**Work function among films with (11-20) faces that contain oxygen**

Calculations with PBEsol in the unnamed code are made, one candidate after another, to find which of 11 films with (11-20) faces that contain oxygen reaches a work function of 4.648 eV within 0.100 eV.

Listed below is the mean nearest-neighbour distance of each candidate, as found in earlier calculations.

```
candidate,crystal structure,film,mean nearest-neighbour distance (Å)
NaMoO2(11-20),R-3m,8.5 Å,2.0974
SrZrO2(11-20),R3m,3.6 Å,2.1369
NaMoSO(11-20),R3m,7.6 Å,2.1311
TiAlBi2O6(11-20),R-3,8.3 Å,1.9494
LiOsO3(11-20),R-3c,7.6 Å,1.8612
RuO3(11-20),P6_322,9.4 Å,1.8095
CaRu2O6(11-20),P-31m,7.8 Å,1.8996
NaCoO2(11-20),R-3m,10.1 Å,1.9801
ZrHfCO(11-20),R3m,8.1 Å,2.1767
BiFeO3(11-20),R3c,8.2 Å,1.9593
Ti6NO2(11-20),P-31m,5.1 Å,1.9938
```

For films with (11-20) faces that contain oxygen, previous results indicate that the work function is mostly smaller where the mean nearest-neighbour distance is larger. The choice of the next candidate is based on this trend. The first candidate is NaMoSO(11-20), for which the work function comes out as 2.742 eV. As the result falls short of the target, the next candidate should have a smaller mean nearest-neighbour distance. BiFeO3(11-20), with 1.9593 Å, gives 4.710 eV. This crystal therefore meets the requirement, and the search ends.